We search among 14 crystals that contain rubidium for one with a volume per atom of 12.68 Å³ within 2.00 Å³, computing one candidate at a time with LDA in VASP.

For each candidate we already know the mean atomic mass, given below:

```json
[
  {"candidate": "RbBi", "structure": "CsCl type", "mean atomic mass (u)": 147.22},
  {"candidate": "RbBr", "structure": "CsCl type", "mean atomic mass (u)": 82.69},
  {"candidate": "RbTeO3", "structure": "cubic perovskite", "mean atomic mass (u)": 52.21},
  {"candidate": "Rb2O3", "structure": "I-43d", "mean atomic mass (u)": 43.79},
  {"candidate": "RbCl", "structure": "rock salt", "mean atomic mass (u)": 60.46},
  {"candidate": "Rb2LiNbF6", "structure": "Fm-3m", "mean atomic mass (u)": 38.48},
  {"candidate": "Rb3Na", "structure": "Fm-3m", "mean atomic mass (u)": 69.85},
  {"candidate": "RbH", "structure": "rock salt", "mean atomic mass (u)": 43.24},
  {"candidate": "RbCl", "structure": "CsCl type", "mean atomic mass (u)": 60.46},
  {"candidate": "RbAg3", "structure": "Cu3Au type", "mean atomic mass (u)": 102.27},
  {"candidate": "RbBi2", "structure": "cubic Laves", "mean atomic mass (u)": 167.81},
  {"candidate": "RbAu", "structure": "CsCl type", "mean atomic mass (u)": 141.22},
  {"candidate": "CsRb", "structure": "Cmmm", "mean atomic mass (u)": 109.19},
  {"candidate": "Rb3Ba", "structure": "Fm-3m", "mean atomic mass (u)": 98.43}
]
```

Earlier results indicate that, among crystals that contain rubidium, the volume per atom is mostly larger when the mean atomic mass is higher. We let this guide the search.

1. The first candidate is Rb3Ba, and its volume per atom comes out as 71.37 Å³.
2. Since the result is too high, we go to a lower mean atomic mass: Rb2LiNbF6, at 38.48 u, gives 13.38 Å³.

This crystal is the one the search looks for, and the search ends after two runs.